Search among crystals that contain titanium for a given density

Among 9 crystals that contain titanium, a crystal with a density of 6.26 g/cm³ is sought, within a tolerance of 0.20 g/cm³. Each candidate is calculated in turn, with PBE in Quantum ESPRESSO.

For all candidates, the mean atomic mass is available in advance. The values are as follows.

```
candidate          mean atomic mass (u)
Ti12Si4BC (P-62m)                  39.4
ZrTi2MoC4 (C2/m)                   41.4
TiMo5 (P2/m)                       87.9
Ti3Bi (P6_3/mmc)                   88.1
TiCu (Pnma)                        55.7
TiMoC (P3m1)                       51.9
NaTiCuN2 (P-4m2)                   32.5
BaTiO3 (Amm2)                      46.6
TiSi3O8 (P-4)                      21.7
```

The choice is guided by a trend seen in earlier results for crystals that contain titanium: where the mean atomic mass is higher, the density is mostly higher as well.

For TiMo5, the first candidate, the calculation gave 9.27 g/cm³.

The value lies above the target. The next calculation was for TiCu, which has a lower mean atomic mass (55.7 u), and the result was 6.36 g/cm³.

The result matches the target of 6.26 g/cm³, so this is the crystal that was looked for. The search took two runs.